At which share of Se replaced by S does the lattice parameter a of Bi2Te2Se (single layer) reach 4.328 Å, within 0.002 Å? This is determined by calculations with PBE in SIESTA. No settings other than 0, 33.3, 66.7 and 100 % were considered in the calculations.

The first run, at 33.3 %, gives 4.347 Å. This is too high, and the direction cannot be told from one run, so a second run is made at 0 %, giving 4.358 Å. The last two runs, joined by a straight line, place the target at about 91 %. At 100 %, the nearest setting available, 4.313 Å is obtained. By a linear estimate from the last two runs, the target lies at about 67 %. The run is made at the nearest available setting, 66.7 %, and gives 4.328 Å. The deviation from the target is within the tolerance. The search was therefore closed.

The following table lists every run described above, in the order of execution.

```
share replaced (%)  a (Å)
33.3                4.347
0                   4.358
100                 4.313
66.7                4.328
```